Using GPAW 26.7.0 with PBEsol, we search for the share of Pd replaced by Pt that gives PdSeS (P2_1/c) a band gap of 0.56 eV, accepting any result within 0.05 eV of this value. Only the settings 0, 50, 75 and 100 % are admissible in the runs, which means that the search proceeds over these values alone.

A first calculation at 100 % gives a value of 0.90 eV. With the first run placed at the outermost setting and its result above the target, every remaining candidate lies on one side. The next step is 75 %, and it gives 0.59 eV. This lies within the tolerance around the target of 0.56 eV, so the search ends here after two runs.